# Tl (hcp): finding the pressure that gives a chosen lattice parameter a

The target is a lattice parameter a of 3.586 Å for Tl (hcp), to within 0.005 Å. Runs with PET-OMat-S in UPET 0.3.1 at different values of the pressure are used to locate it. We were able to run the calculations at 0, 0.5, 1 and 2 GPa, and at no other settings.

A first calculation at 0 GPa gives a value of 3.612 Å. Because pressure usually shortens the lattice parameters, a result that is too high tells us which side of the range to try next. We therefore choose 0.5 GPa and obtain 3.586 Å. The result is close enough to the target of 3.586 Å, and the search stops after two runs.